To identify which of 9 crystals of space group R3m that contain silicon has a degree of spin polarisation near the Fermi level of 54 % within 3 %, we compute the degree of spin polarisation near the Fermi level of individual candidates sequentially with PBEsol in VASP.

The following table gives the mean nearest-neighbour distance of the candidates, taken from previous calculations.

| candidate | mean nearest-neighbour distance (Å) |
|---|---|
| V2CoNiSi2 | 2.3165 |
| V2NiPdSi2 | 2.3614 |
| VSi4C5 | 1.8898 |
| V2NiPtSi2 | 2.3580 |
| VCrSiC | 2.1099 |
| Co3Si2SeS | 2.2141 |
| V2NiIrSi2 | 2.3680 |
| TiCrSiN | 2.1213 |
| NbCrSiC | 2.1634 |

Among crystals of space group R3m that contain silicon, previous calculations indicate that a larger mean nearest-neighbour distance generally accompanies a higher degree of spin polarisation near the Fermi level, and the selection is made accordingly.

Calculation of the degree of spin polarisation near the Fermi level of V2NiPtSi2, the first candidate, gives 88 %. With the result too high, Co3Si2SeS is selected for its smaller mean nearest-neighbour distance (2.2141 Å). Its calculated value is 5 %. Drawing a straight line through the last two points, the target corresponds to a mean nearest-neighbour distance near 2.2991 Å. Of those left, V2CoNiSi2 is closest at 2.3165 Å, and its result is 54 %. With this result, the desired crystal has been found after three runs in total.